This memo tracks a search through 12 crystals of space group Cmmm for a formation energy of -0.908 eV/atom, within 0.100 eV/atom. Each candidate is run separately with r2SCAN in VASP. From earlier calculations, the candidates have the following values of mean nearest-neighbour distance:

| candidate | mean nearest-neighbour distance (Å) |
|---|---|
| Al4CuAgPt2 | 2.623 |
| NaLiTa2S6 | 2.506 |
| Al4NiPt2Ru | 2.554 |
| SrLiNb2O6 | 2.115 |
| Al4CoCuPt2 | 2.525 |
| TaAg | 2.740 |
| Ba3ZrTi2O9 | 2.159 |
| Ta2NbC3 | 2.227 |
| TiNbGe2 | 2.613 |
| NbW3 | 2.741 |
| CoNi4PdSi12 | 2.326 |
| TiNb5N6 | 2.160 |

Earlier work on crystals of space group Cmmm gives a useful rule of thumb: larger mean nearest-neighbour distance, mostly higher formation energy. That is what steers the next pick. For the first candidate, Al4CuAgPt2, the formation energy is -0.567 eV/atom. Too high. Next is Al4NiPt2Ru, whose mean nearest-neighbour distance is smaller at 2.554 Å, and it gives -0.904 eV/atom. So this is the one, and the search ends here.